We look for a crystal with a Debye temperature of 379.43 K, within 20.00 K. There are 15 crystals of space group Cmcm to choose from. Each candidate is calculated on its own, with PBEsol in Quantum ESPRESSO.

The table below lists the known mean atomic mass of each candidate.

```
candidate  mean atomic mass (u)
LaCN2F                     39.6
LiTi2N3                    24.1
SrCaZnN2                   44.2
CsSrCl3                    65.4
YGe                        80.8
CsAg2I3                   121.6
VGaO4                      30.8
ZrSi                       59.7
BaGe                      105.0
ZrNi                       75.0
CdSO4                      34.7
CsLiO                      51.9
BaSi                       82.7
ScVO4                      26.6
MgSO4                      20.1
```

Among crystals of space group Cmcm, the Debye temperature is mostly lower where the mean atomic mass is higher. This is known from earlier results. We choose candidates with it in mind.

We start with CsSrCl3. Its Debye temperature comes out as 161.59 K.

Too low. We move to a lower mean atomic mass and choose VGaO4, whose mean atomic mass is 30.8 u. The result is 531.62 K.

A linear estimate from the last two results gives a mean atomic mass of about 45.0 u. Among the crystals left, SrCaZnN2 is nearest, at 44.2 u. It gives 397.51 K.

This matches the target of 379.43 K. The search ends here.